I want to find the biaxial strain in the (010) plane at which Co3NiSi8 (Cmmm) has a strain normal to the plane of 0.9 %, within 0.3 %. For this, I run CHGNet 0.3.0 calculations in the chgnet package. I can run the calculations only at the following settings: -1.6, -0.8, +0.8 and +1.6 %.

I start at +0.8 %. The result is -1.4 %. The result so far is too low. Since a crystal that is stretched in a plane usually gets thinner across it, I move to -1.6 %, which gives 2.3 %. Drawing a straight line through the last two runs puts the target at roughly -0.69 %. I take -0.8 %, the nearest available, and get 1.1 %. That meets the target of 0.9 % within the tolerance, and the search ends after three runs.